Using VASP with PBEsol, we search for the share of Ge replaced by Si at which the Young's modulus of Mg2Ge (antifluorite) equals 110.2 GPa to within 0.5 GPa. Calculations can be run only at the settings 0, 25, 50, 75 and 100 %.

We start with 75 % and obtain 104.5 GPa. The value is below the target. With only one run we cannot yet tell the direction, so we try 25 % next, which gives 102.5 GPa. That took us further from the target, so we try 100 % instead, on the other side, and obtain 110.3 GPa. The result is within the tolerance of the target value, so no further runs are needed. In total the search took three runs.

Let us collect the runs from this section in one table, keeping the order in which they were done.

\begin{tabular}{lr}
\hline
share replaced (\%) & Young's modulus (GPa) \\
\hline
75 & 104.5 \\
25 & 102.5 \\
100 & 110.3 \\
\hline
\end{tabular}